At which strain along [11-20] under uniaxial stress does Zn (hcp) have a Fermi velocity of 12.457 ×10⁵ m/s, within 0.070 ×10⁵ m/s? The calculations below, done with PBEsol in Quantum ESPRESSO, answer this. We can only run the calculations at 0, +1.2, +2.4 and +3.6 %.

I started at 0 %, which gives 13.812 ×10⁵ m/s. With the first run at the limit of the range giving a value that was too high, every remaining setting lies on one side of it. Next in line was +2.4 %, which gave 12.987 ×10⁵ m/s. The linear estimate from the last two runs is about +3.9 %. The closest setting available is +3.6 %, giving 12.494 ×10⁵ m/s. The result is within the tolerance. The search is finished after three runs.